The question for this entry: which of 15 crystals that contain fluorine has a volume per atom of 14.6 Å³, within 0.4 Å³? We calculate the volume per atom with r2SCAN in the unnamed plane-wave code, one candidate at a time.

The candidates and their known mean atomic mass are listed in the table below.

```
candidate          structure  mean atomic mass (u)
BaAlBO3F2              P-62c                  32.6
MgCdH3F                 Amm2                  26.5
CrCdF6                   R-3                  34.8
TiTl2F6                P-3m1                  63.4
KMgF3       cubic perovskite                  24.1
TiZnF6                   R-3                  28.4
Na2PdF4               P2_1/c                  32.6
BaF2                   P-62m                  58.4
LiF                rock salt                  13.0
InF3                    R-3c                  43.0
BaMnF6                 Fm-3m                  38.3
RbKAs2F12                P-1                  31.4
MgHfF6                   R-3                  39.6
Cs2PtI3F3               Fmm2                  99.8
Zr2Pb2N3F3              Pmmm                  69.6
```

A useful guide for crystals that contain fluorine: in earlier results, a higher mean atomic mass mostly came with a larger volume per atom. We choose candidates with this in mind.

We start with MgCdH3F, which gives 11.5 Å³.

Too low. The next candidate is BaMnF6, with a higher mean atomic mass of 38.3 u, and it gives 21.1 Å³.

Drawing a straight line through the last two points, we expect the target near a mean atomic mass of 30.3 u. So we take RbKAs2F12 (31.4 u) and get 14.4 Å³.

That meets the target of 14.6 Å³ within the tolerance, and the search stops here.